The aim is to find the biaxial strain in the (001) plane at which In2TeS (Fmmm) has a density of 5.25 g/cm³, to within 0.01 g/cm³. The runs use r2SCAN in VASP. We can only run the calculations at -1.6, -0.8, 0, +0.8 and +1.6 %.

We start at 0 % and get 5.36 g/cm³. Because stretching a crystal usually lowers its density and the current value is too high, the next setting to try is +1.6 %. This yields 5.25 g/cm³. That is within the tolerance, and the search ends after two runs.